## Finding the biaxial strain in the (100) plane that gives TaNbP2 (Imm2) a set mean nearest-neighbour distance

Goal: a mean nearest-neighbour distance of 2.5699 Å ± 0.0020 Å for TaNbP2 (Imm2), by varying the biaxial strain in the (100) plane. Calculations: PBE, CP2K 2026.2. Runs are possible only at 0, +1, +2 and +3 %.

First, at 0 %, the result is 2.5382 Å. Value too low. Since stretching a crystal usually moves its atoms apart, next: +2 %, giving 2.5609 Å. A straight line through the last two runs reaches the target near +2.8 %. The nearest available setting, +3 %, gives 2.5701 Å. The result is close enough to 2.5699 Å, so the search is complete after three runs.